Using FLEUR MaX-R8.1 with PBE, we search for the pressure giving ZnCdTe2 (P3m1) a minimum direct gap of 0.907 eV, within 0.020 eV. Before these calculations, the crystal structures were relaxed with PBEsol. The available settings are 0, 1.5, 3 and 6 GPa, and runs are limited to these.

At 0 GPa, the first result is 0.806 eV. Because the first run already sat at one end of the range and came out too low, the search can only move to one side. With 3 GPa, the result is 0.978 eV. Linearly, the last two runs point to about 1.8 GPa. Running at 1.5 GPa, the nearest available, yields 0.897 eV. That is close enough to the target of 0.907 eV, and the search stops here.

Each of the runs just described is listed below, in the order in which it was made.

```
pressure (GPa)  minimum direct gap (eV)
0                                 0.806
3                                 0.978
1.5                               0.897
```